### Hf2GeSnO8 (Cmm2): the pressure that gives a chosen volume per atom

The volume per atom of Hf2GeSnO8 (Cmm2) is to be brought to 11.765 Å³, within 0.020 Å³, by choosing the pressure. The calculations use GPAW with PBE. Calculations can be done at 0, 2, 4, 6 and 8 GPa and at no other setting.

The search begins at 0 GPa, with a result of 12.000 Å³. It is known that pressure lowers the volume per atom. With the current value too high, the search continues at 2 GPa, which yields 11.882 Å³. By a linear estimate from the last two runs, the target lies at about 4.0 GPa. The next run is at 4 GPa, the nearest available setting, and gives 11.771 Å³. The result lies close enough to 11.765 Å³, so the search stops after three runs.